**Which of the indium-doped crystals had the wanted change in volume per atom**

Among 9 indium-doped crystals, one was sought with a change in volume per atom of 1.09 %, within 0.10 %. The MACE-MPA-0 calculations, run in MACE 0.3.16, took one candidate at a time. The table below shows the distance to the site's neighbours for every candidate, taken from earlier calculations.

```
candidate  crystal structure                                                                defect  mean distance to neighbours (Å)
ZnSiN2                  P3m1                                            In-doped, cell of 36 atoms                             2.11
Re2PbO6                 R-3m                                            In-doped, cell of 27 atoms                             2.15
Zn2GeSnO6                 R3                                            In-doped, cell of 40 atoms                             2.10
ZnNiSe2                 R-3m  In-doped, −1.6% biaxial strain in the (0001) plane, cell of 28 atoms                             2.81
Hf3Si3N8                  C2                                            In-doped, cell of 28 atoms                             2.22
CaMgNi4                F-43m                                            In-doped, cell of 24 atoms                             2.95
BaSn3S4                   Pm                                            In-doped, cell of 32 atoms                             2.67
GeSnTeS                  R3m                                            In-doped, cell of 28 atoms                             2.85
MgS                   P6_3mc                                            In-doped, cell of 32 atoms                             2.54
```

Among indium-doped crystals, a larger distance to the site's neighbours had mostly gone together with a smaller change in volume per atom in earlier results. The search made use of this. The calculation for In-doped BaSn3S4, the first candidate, gave -0.55 %. Too low, and the search moved to a smaller distance to the site's neighbours, choosing In-doped Hf3Si3N8 (2.22 Å), which gave 4.74 %. Fitting a straight line to the two latest results gave a distance to the site's neighbours of about 2.53 Å. The nearest remaining candidate, In-doped MgS with 2.54 Å, yielded 0.23 %. The search ended without a match. Judging by the results so far and the rule that had guided the search, the crystal we wanted should have had a distance to the site's neighbours between 2.22 Å and 2.54 Å, yet none of the untried candidates fell in that range. The closest result, after three runs, was that of In-doped MgS, at 0.23 %.